An in-plane stress of 1.664 GPa, within 0.400 GPa, was sought for ScInN2 (R3m) by varying the biaxial strain in the (0001) plane. All runs were performed with MACE-MPA-0+D3(BJ) in MACE 0.3.16. Runs are restricted to the settings -1.6, -0.8, +0.8 and +1.6 %.

Initially, a value of 3.674 GPa was obtained at +1.6 %. Because more stretching needs more tensile stress, a value that is too high indicates on which side the next setting should lie. Accordingly, -0.8 % was tried, with a result of -1.986 GPa.

A linear estimate from the last two runs places the target near +0.75 %. The run was made at +0.8 %, the closest setting available, and gave 1.886 GPa. The target of 1.664 GPa was thus met within the tolerance, and no further runs were made.